The pressure at which ScAlN2 (R3m) attains a given band gap

The task is to find the pressure that brings the band gap of ScAlN2 (R3m) to 3.476 eV, within 0.004 eV, with r2SCAN calculations in GPAW. No settings other than 0, 4, 8 and 16 GPa were accessible to the calculations.

The search starts at 0 GPa, which gives 3.449 eV.

The first run, at the extreme end of the available settings, gives a value below the target, so only the settings on one side remain. The next is 8 GPa, which gives 3.495 eV.

A straight line through the last two runs reaches the target at about 4.7 GPa. The nearest available setting, 4 GPa, gives 3.473 eV.

This is close enough to the target, and three runs suffice.